Calculations (PET-MAD-S 1.6, UPET 0.3.1) are used to find at which pressure the volume per atom of ScNi2 (cubic Laves) equals 13.14 Å³, to within 0.04 Å³. Runs are possible only at the following settings: 0, 2.5, 5 and 10 GPa.

At 0 GPa, 13.40 Å³ is obtained. The value so far is too high. Since pressure lowers the volume per atom, the next setting was taken on the side this indicates: 2.5 GPa, which gave 13.17 Å³. The value is within the tolerance, and the search was stopped here, after two runs.